# Which of the crystals that contain strontium has the formation energy we want

We search 12 crystals that contain strontium for a formation energy of −3.099 eV/atom, within 0.100 eV/atom, calculating one candidate at a time with PBEsol in GPAW.

Earlier calculations tell us the mean nearest-neighbour distance of all the candidates. Let us write them down.

\begin{tabular}{lrr}
\hline
candidate & structure & mean nearest-neighbour distance (Å) \\
\hline
SrCaO2 & P-6m2 & 2.4549 \\
BaSrZrHfO6 & Pmmm & 2.2426 \\
Sr3CdSiGe4 & Cm & 2.7694 \\
SrRh2P2 & I4/mmm & 2.5233 \\
Ba4Sr & I4/m & 4.1846 \\
BaSr2Ti3O9 & P-3m1 & 2.1205 \\
SrZn2 & Cmmm & 2.8231 \\
SrAl2GaAs & P3m1 & 2.6652 \\
Sr2AlBiO6 & P4/mmm & 2.1076 \\
Ba3SrTa2O9 & P-3m1 & 2.1764 \\
SrTa2Ag2Te7 & I4/mmm & 2.8161 \\
Sr3LaTaAl3O12 & Amm2 & 2.0482 \\
\hline
\end{tabular}

Here the mean nearest-neighbour distance helps us. For crystals that contain strontium, earlier results show that a larger mean nearest-neighbour distance mostly means a higher formation energy, so we pick candidates accordingly. The first candidate is Sr2AlBiO6, which gives −2.247 eV/atom. That lands too high. We choose Sr3LaTaAl3O12, which has a smaller mean nearest-neighbour distance of 2.0482 Å, and get −3.060 eV/atom. That is the one we want, so we stop the search after two runs.